We searched for the share of Cd replaced by Mg that brings the band gap of ZnCd4Se2S3 (Imm2) to 3.2 eV within 0.1 eV, using TASK in GPAW 26.7.0. All crystal structures had been relaxed with r2SCAN before these calculations. The possible settings are 0, 37.5, 50, 87.5 and 100 %, and no others.

A first calculation at 87.5 % yields 4.0 eV. This exceeds the target, but a single run cannot show the direction. At 50 %, the second run yields 3.2 eV. The result is within tolerance, which ends the search after two runs.